This search asks which of 11 crystals that contain cadmium reaches a minimum direct gap of 2.313 eV, within 0.070 eV. We use GLLB-SC in GPAW and calculate one candidate at a time. Before these calculations, the structures had been relaxed with another method, PBE.

To guide the search, we can use the mean atomic mass of each candidate, which is already known and given in the table.

```
candidate          mean atomic mass (u)
ZnCd3S4 (Cm)                         66
CdZnS2 (Pmn2_1)                      60
Cd2PbSe2S (P-3m1)                   104
Cd8SeS7 (P3m1)                       75
Zn2CdS3 (Imm2)                       57
ZnCdHgTe3 (Imm2)                    127
KCdCO3F (P-6m2)                      33
ZnCdTeSe (P3m1)                      96
MgCd2HgTe4 (Cm)                     120
Mg3CdTe4 (P-43m)                     87
ZnCdTe2 (P-4m2)                     108
```

Our choice was guided by earlier results for crystals that contain cadmium, which show that those with a higher mean atomic mass mostly have a smaller minimum direct gap.

The calculation for CdZnS2, the first candidate, gives 2.670 eV.

Since we are above the target, we look for a higher mean atomic mass. For ZnCd3S4 it is 66 u, and the result is 2.458 eV.

A linear estimate from the last two results points to a mean atomic mass of roughly 70 u. Among the crystals not yet calculated, Cd8SeS7 is nearest at 75 u, and we obtain 1.673 eV.

In all, three runs were made. Read together with the rule behind the search, their results put the mean atomic mass of the wanted crystal between 66 u and 75 u. No remaining candidate has a mean atomic mass in that range, so the search ends without a result. The closest was ZnCd3S4, at 2.458 eV.